**Search over pressure for a target mean nearest-neighbour distance of PbTe (rock salt)**

At which pressure does the mean nearest-neighbour distance of PbTe (rock salt) reach 3.268 Å, within 0.002 Å? Calculations with PW91 in VASP answer this. The available settings are limited to 0, 0.5, 1 and 2 GPa.

At 0 GPa, the first calculation gives 3.281 Å. So far the value is too high. It is known that pressure usually brings the atoms closer together. This points to 1 GPa as the next setting. The result is 3.256 Å. By a straight line through the last two results, the target lies at about 0.52 GPa. The nearest setting available is 0.5 GPa. There the result is 3.268 Å. This meets the target of 3.268 Å. The search took three runs.